### Selecting among crystals that contain gallium by formation energy

Which of 11 crystals that contain gallium reaches a formation energy of −0.645 eV/atom, within 0.100 eV/atom? Candidates are calculated one after another with r2SCAN+D3(BJ)-ATM in the unnamed plane-wave code. Earlier calculations give the mean nearest-neighbour distance for each candidate:

\begin{tabular}{lr}
\hline
candidate & mean nearest-neighbour distance (Å) \\
\hline
LuGaO3 (R-3c) & 1.9960 \\
GaS (NiAs type) & 2.6163 \\
Ga4In4BiSb3As4 (R3m) & 2.5499 \\
GaInO3 (R32) & 2.0222 \\
AlGa2InSb4 (Amm2) & 2.6712 \\
AlGaAg2O4 (R-3m) & 1.9890 \\
Mg2VGaP4 (I-4) & 2.3406 \\
GaBiTeSe2 (R3m) & 2.7844 \\
YV2GaO8 (I-4) & 1.7971 \\
GaS (zinc blende) & 2.5119 \\
Ga3InAsP3 (Amm2) & 2.3836 \\
\hline
\end{tabular}

For crystals that contain gallium, earlier results link a larger mean nearest-neighbour distance to a higher formation energy in most cases. This trend guides which candidate comes next.

Candidate one, Mg2VGaP4, yields −0.417 eV/atom. To bring the value down, LuGaO3 (mean nearest-neighbour distance 1.9960 Å, so smaller) is tried: −2.921 eV/atom. GaInO3 follows, chosen for its larger mean nearest-neighbour distance of 2.0222 Å. Result: −1.939 eV/atom. The results and the guiding rule place the required mean nearest-neighbour distance between 2.0222 Å and 2.3406 Å, for a target of −0.645 eV/atom. No remaining candidate has a mean nearest-neighbour distance in that range, so the search ends here. The nearest value obtained was −0.417 eV/atom, for Mg2VGaP4.